We determine at what biaxial strain in the (001) plane the volume per atom of GaP (zinc blende) comes to 21.125 Å³ within a tolerance of 0.040 Å³. The calculations are carried out with PBE in VASP. Runs are available at -1.2, 0, +1.2 and +2.4 % and at no other setting.

The first run, at +2.4 %, gives 21.409 Å³. As the current result is too high and stretching a crystal usually gives it more volume, the search continues on the side this indicates, with 0 %. That run gives 20.839 Å³. Fitting a straight line to the last two results suggests a setting of about +1.2 %. The run at +1.2 %, which is closest to this estimate, gives 21.127 Å³. With this value inside the tolerance, the search is complete after three runs.

The complete sequence of runs, from the first to the last, is given in the following table.

| strain (%) | volume per atom (Å³) |
|---|---|
| 2.4 | 21.409 |
| 0 | 20.839 |
| 1.2 | 21.127 |